# A search over crystals of space group C2/m for a given Young's modulus

The question here is which of 10 crystals of space group C2/m has a Young's modulus of 234.6 GPa, within 3.0 GPa. The Young's modulus is calculated with MEAM in LAMMPS, one candidate at a time.

We already have the mean nearest-neighbour distance of each candidate from earlier calculations. I have listed them here:

```
candidate  mean nearest-neighbour distance (Å)
Ni3Pd                                     2.52
MnFe2Co                                   2.44
CoNi6                                     2.49
CoCu2                                     2.52
FeCo3                                     2.48
Co3Ni2                                    2.49
CoPt                                      2.62
Fe2Co2Ni                                  2.47
NiCu6                                     2.53
Al6Co                                     2.66
```

The choice was guided by earlier results for crystals of space group C2/m, where those with a larger mean nearest-neighbour distance mostly had a lower Young's modulus.

Starting with Ni3Pd, the result was 196.8 GPa. Too low, so the search moved to a smaller mean nearest-neighbour distance. The next candidate, Fe2Co2Ni with 2.47 Å, gave 234.0 GPa. Since that is close enough to 234.6 GPa, this crystal is the one the search was meant to find, and the search ends after two runs.